Screening crystals of four elements for volume per atom

Among 10 crystals of four elements, one with a volume per atom of 13.8 Å³ within 0.5 Å³ is sought. Candidates are calculated one after another using MACE-MPA-0 in MACE. For each candidate, the mean atomic mass is available in advance:

| candidate | mean atomic mass (u) |
|---|---|
| GaIn3Cu4O8 (P-3m1) | 49.8 |
| Al3Ga3As4P2 (P-4m2) | 54.3 |
| Rb8GeSnS8 (F-43m) | 62.9 |
| NaLaHf2O6 (Fm-3m) | 61.5 |
| TiCdSi2O7 (C2) | 29.9 |
| BeSiCO (Pmm2) | 16.3 |
| BaSrZr2O6 (Pmm2) | 50.3 |
| Hf4ZnAl6Ag (C2/m) | 87.4 |
| LaScAl2O6 (P4/mmm) | 33.4 |
| CdAgPO4 (Cmcm) | 45.0 |

For crystals of four elements, previous results show a larger volume per atom in most cases where the mean atomic mass is higher. This relation directs the search.

Calculated first, Rb8GeSnS8 has a volume per atom of 33.9 Å³. This is too high, so a crystal with a lower mean atomic mass is taken next: TiCdSi2O7, whose mean atomic mass is 29.9 u. It gives 11.8 Å³. By a linear estimate, the target corresponds to a mean atomic mass of about 32.9 u. LaScAl2O6, whose mean atomic mass of 33.4 u is nearest among the remaining candidates, yields 10.4 Å³. With LaScAl2O6, the result moves away from the target, which shows that the mean atomic mass is not all that counts. The search is continued. As the result falls short of the target, the next candidate has a higher mean atomic mass. This is GaIn3Cu4O8, at 49.8 u, which gives 13.6 Å³. The result matches the target of 13.8 Å³ within the tolerance, so this is the crystal that was looked for.